The task is to find the biaxial strain in the (001) plane at which FeNiSeS (Pmm2) has a mean nearest-neighbour distance of 2.249 Å, to within 0.001 Å. Calculations with rev-vdW-DF2, performed in VASP, provide the answer. Calculations can be carried out only at the following settings: -2, -1, 0, +1 and +2 %.

Starting at 0 %, the value comes out as 2.242 Å. Because the current value is too low and stretching a crystal usually moves its atoms apart, the setting is moved accordingly. The run at +2 % gives 2.249 Å. This agrees with the target of 2.249 Å within the tolerance, which concludes the search after two runs.